# Crystals of space group P6_3/mmc: which one has the wanted density

The question is which of 8 crystals of space group P6_3/mmc has a density of 5.996 g/cm³, within 0.200 g/cm³. The density is calculated with PBE in the unnamed plane-wave code, one candidate at a time.

The mean atomic mass is already known for each candidate. It is listed below.

| candidate | mean atomic mass (u) |
|---|---|
| GaSi3 | 38.49 |
| Ca3B | 32.76 |
| GeBi3 | 174.89 |
| ZrV3 | 61.01 |
| RuS2 | 55.06 |
| CdW3 | 165.98 |
| Co2Te | 81.82 |
| BaZr2 | 106.59 |

Among crystals of space group P6_3/mmc, a higher mean atomic mass usually goes with a higher density. The search uses this to pick the next candidate.

First, RuS2 is calculated. It gives 4.691 g/cm³. The value is too low. The next crystal, ZrV3, has a higher mean atomic mass of 61.01 u. The result is 5.882 g/cm³. The result is within the tolerance of the target. This crystal is the answer, found after two runs.